## Al3InP4 (P3m1): solving for the biaxial strain in the (11-20) plane that yields a given minimum direct gap

We want to find the biaxial strain in the (11-20) plane at which Al3InP4 (P3m1) has a minimum direct gap of 1.615 eV, give or take 0.020 eV. The runs use PBE in GPAW 26.7.0. Only the following settings are available for runs: 0, +1, +2 and +3 %.

Our first setting is 0 %, which gives 1.653 eV. With the first run at the end of the range already too high, every remaining candidate lies on one side. The workflow picks +2 % and obtains 1.513 eV. Going by a straight line through the two latest results, the target should be at roughly +0.5 %. So we take +1 %, the nearest available, and obtain 1.613 eV. This meets the target within the tolerance. The search took three runs in total.